At what strain along [0001] under uniaxial stress does the band gap of Zn8SeS7 (P3m1) come to 1.682 eV, within 0.010 eV? This is settled by calculations with PBE in GPAW 26.7.0. The calculations start from structures relaxed earlier with LDA. Runs could be performed at 0, +1, +2 and +3 % and at no other settings.

Starting at 0 %, the result is 1.844 eV. The first run, at the extreme end of the available settings, gives a value above the target, so only the settings on one side remain. The next is +1 %, which gives 1.768 eV. A straight line through the last two runs reaches the target at about +2.1 %. The nearest available setting, +2 %, gives 1.684 eV. The search thus ends after three runs, the target of 1.682 eV being met within the tolerance.